A search over crystals that contain nitrogen for a set density

This example searches among 10 crystals that contain nitrogen. The goal is a density of 12.390 g/cm³, within 0.300 g/cm³. Each run calculates one candidate with r2SCAN in the unnamed plane-wave code. We start from the mean atomic mass, which is known for all candidates:

| candidate | structure | mean atomic mass (u) |
|---|---|---|
| HfNb3C2N2 | P-6m2 | 63.7 |
| In2PN | Pmn2_1 | 68.7 |
| Mg3N | P6_322 | 21.7 |
| Zr2Ta3NbN6 | P-6m2 | 75.2 |
| Hf3InN4 | Pm-3m | 88.3 |
| HfMoN | P3m1 | 96.1 |
| AlB2N3 | P3m1 | 15.1 |
| Fe2Ni2N | P4/mmm | 48.6 |
| ZrHfCN | C2/m | 73.9 |
| Y2GaInN4 | R-3m | 52.3 |

To choose, we look at earlier results for crystals that contain nitrogen. There, a higher density mostly goes with a higher mean atomic mass.

For Fe2Ni2N, the first candidate, we get 7.662 g/cm³.

The value is below the target. The next candidate should have a higher mean atomic mass. We take Hf3InN4, whose mean atomic mass is 88.3 u. The result is 12.208 g/cm³.

The search ends here, since this crystal is the one we looked for.